**Finding the strain along [0001] under uniaxial stress that sets the volume per atom of Ga3In3As2N4 (P3m1)**

Worked exercise: using PBEsol in VASP, determine the strain along [0001] under uniaxial stress for which the volume per atom of Ga3In3As2N4 (P3m1) equals 16.959 Å³ to within 0.008 Å³. It should be borne in mind that the computations are limited to 0, +0.75, +1.5 and +2.25 %.

At 0 % the calculation gives 16.859 Å³. It is known that stretching a crystal usually gives it more volume. With the present result too low, that points us towards +0.75 %, and the calculation there gives 16.907 Å³. The straight line through the last pair of points crosses the target at about +1.56 %, so the next run is at +1.5 %, the nearest setting. It yields 16.959 Å³. The value is now close enough to 16.959 Å³, and no further runs are needed.